This section follows a search through 11 crystals of three elements for a Fermi velocity of 3.897 ×10⁵ m/s, with a tolerance of 0.200 ×10⁵ m/s, where each candidate was calculated in turn with LDA in CP2K. The geometries were taken from an earlier relaxation with r2SCAN.

The following table gives the known mean atomic mass of each candidate.

```
candidate  structure  mean atomic mass (u)
NiCuSb2        P-3m1                  91.4
Zr2CN           R-3m                  52.1
GaCu2Ag       P4/mmm                  76.2
Al2CoAg      Heusler                  55.2
Ti2AlCu         Pmmm                  46.6
NaMoO2          R-3m                  37.7
TiAlAg2       P4/mmm                  72.6
NaNiO2          C2/m                  28.4
ZrVC2           R-3m                  41.5
ZrTiC2          R-3m                  40.8
TiCrC2          R-3m                  31.0
```

For crystals of three elements, previous results indicate that the Fermi velocity is mostly higher when the mean atomic mass is higher, and the search made use of this. The first candidate is Al2CoAg, whose Fermi velocity comes out as 5.238 ×10⁵ m/s. The value is too high, which points to a crystal with a lower mean atomic mass, and ZrVC2, whose mean atomic mass is 41.5 u, yields 3.944 ×10⁵ m/s. This crystal meets the target within the tolerance and ends the search.